**Among crystals that contain aluminium, a crystal with the right band gap**

The task is to pick out, among 10 crystals that contain aluminium, one with a band gap of 4.44 eV, within 0.20 eV. Each candidate is calculated in turn with r2SCAN+D3(BJ)-ATM in the unnamed code.

For every candidate, the volume per atom is known from previous calculations, as the following table shows.

| candidate | volume per atom (Å³) |
|---|---|
| AlBAs2 (P3m1) | 18.0 |
| ScAlO3 (R-3c) | 9.4 |
| KAlO2 (P4_12_12) | 14.5 |
| AlAgS2 (P6_3/mmc) | 19.4 |
| AlAgO2 (P6_3/mmc) | 10.9 |
| AlN (rock salt) | 8.2 |
| LiAlO2 (P4_12_12) | 10.3 |
| AlP (zinc blende) | 20.4 |
| NaAlO2 (P4_12_12) | 12.3 |
| GaAlAs2 (P3m1) | 22.6 |

For crystals that contain aluminium, previous calculations show that those with a larger volume per atom usually have a smaller band gap, and the search makes use of this trend.

To start with, LiAlO2 is calculated and gives 5.55 eV.

That is too high, so the next candidate should have a larger volume per atom: NaAlO2, with 12.3 Å³. It gives 4.49 eV.

That falls inside the tolerance, so this is the crystal the search set out to find.